We want to find the pressure at which GePb3C2 (P3m1) has a mean nearest-neighbour distance of 2.413 Å, within 0.001 Å. The runs are done with r2SCAN in the unnamed plane-wave code. Keep in mind that calculations are available only at 0, 1, 2 and 3 GPa, so the answer has to be one of these settings.

A first run at 0 GPa gives 2.420 Å. So far the result is too high. Recall that pressure usually brings the atoms closer together. Following that, we try 2 GPa next and obtain 2.408 Å. The linear estimate through the last two runs is about 1.2 GPa. At 1 GPa, the nearest setting available, the result is 2.413 Å. That is within the tolerance, which ends the search after three runs.